Looking through crystals of space group Fm-3m for the required static permittivity

This search covers 16 crystals of space group Fm-3m. The target is a static permittivity of 24.5, with a tolerance of 2.0, and I calculate the candidates singly with r2SCAN in the unnamed plane-wave code.

Here are the known values of the minimum direct gap for the candidates, taken from earlier calculations.

```
candidate   minimum direct gap (eV)
Cs2PtCl6                       2.29
Ba2ZrTiO6                      2.81
GeF3                           4.89
Cs2LiLaCl6                     5.19
Ba2TaAlO6                      4.14
Cs2YAgF6                       4.12
Sr2SiGeO6                      2.09
CaZrF6                         7.70
Sr2HfSiO6                      4.91
Ba2ZrPbO6                      2.83
Ba2ZnMoO6                      2.71
Cs2SnF6                        6.78
Cs2SiF6                        8.09
K2SiF6                         8.60
Cs2GeF6                        7.37
Ba2YNbO6                       3.53
```

Earlier results for crystals of space group Fm-3m indicate that the static permittivity tends to be lower when the minimum direct gap is larger, so I chose candidates with this in mind.

Starting with K2SiF6, I get 5.0 for the static permittivity. Since the result is too low, I moved to Cs2GeF6, whose minimum direct gap is smaller at 7.37 eV. The result is 5.0. The value is below the target. I therefore chose Cs2SnF6, with its smaller minimum direct gap of 6.78 eV, and got 5.8. The value is too low. So the next pick is Sr2HfSiO6, whose minimum direct gap is smaller, at 4.91 eV. It gives 21.1. A straight line through the last two results puts the target at a minimum direct gap of about 4.49 eV. Of the remaining candidates, Ba2TaAlO6 comes nearest (4.14 eV), and it gives 24.3. I therefore ended the search here, since this is the crystal I set out to find.